Which of 14 films with (11-20) faces has an electron affinity of 3.586 eV, within 0.060 eV? The electron affinity is calculated for one candidate at a time with PBEsol in CP2K 2026.2.

Earlier calculations provide the band gap for all candidates, shown in the table.

| candidate | crystal structure | film | band gap (eV) |
|---|---|---|---|
| GeSnTeSe(11-20) | R3m | 4.2 Å | 0.75 |
| GaInSbAs(11-20) | P3m1 | 8.6 Å | 0.96 |
| Zn5Se2S3(11-20) | R3m | 3.9 Å | 2.94 |
| GaAlN2(11-20) | P3m1 | 9.4 Å | 2.35 |
| ZnHgSeS(11-20) | P3m1 | 8.1 Å | 1.37 |
| AlWN2(11-20) | P3m1 | 5.9 Å | 0.33 |
| CaAl2Si2(11-20) | P-3m1 | 4.1 Å | 0.73 |
| Ge4SnTe2S3(11-20) | R3m | 6.0 Å | 0.61 |
| Sc2InCu3O6(11-20) | – | 10 Å, In at the surface | 0.84 |
| SrCdF4(11-20) | R-3m | 7.9 Å | 4.01 |
| Na5BrCl4(11-20) | R-3m | 6.0 Å | 3.72 |
| GaCuSeS(11-20) | P3m1 | 5.8 Å | 0.67 |
| Sc2AlCu3O6(11-20) | – | 10 Å, Al at the surface | 2.05 |
| AlBPN(11-20) | R3m | 9.5 Å | 0.94 |

Earlier results for films with (11-20) faces show that those with a larger band gap mostly have a smaller electron affinity. This guides the choice of the next candidate.

The first candidate is GeSnTeSe(11-20), with an electron affinity of 3.881 eV. Too high, so GaInSbAs(11-20) is tried next, with a larger band gap of 0.96 eV. Its result is 3.880 eV. Since the value is too high, the search turns to a larger band gap, choosing ZnHgSeS(11-20) (1.37 eV). It gives 4.192 eV. Contrary to the rule of thumb, ZnHgSeS(11-20) took the value further from the target. The band gap is evidently not the only factor, and the search goes on. To bring the value down, a crystal with a larger band gap is chosen: GaAlN2(11-20), at 2.35 eV. It gives 3.584 eV. This crystal is the one that was looked for, so the search ends after four runs.